**Locating the shear strain between [001] and [110] at which InP (zinc blende) reaches a target minimum direct gap**

Using VASP 6.6.1 with HSE06, we locate the shear strain between [001] and [110] at which InP (zinc blende) reaches a minimum direct gap of 1.227 eV to within 0.010 eV. The available settings are limited to 0, +2.25, +4.5 and +6.75 %.

The search begins at +6.75 %, which gives 1.113 eV.

Because the first run already sits at the end of the available range and its result is too low, the search continues on the one remaining side with +4.5 %, which yields 1.226 eV.

This lies within the tolerance of the target, and the search ends here.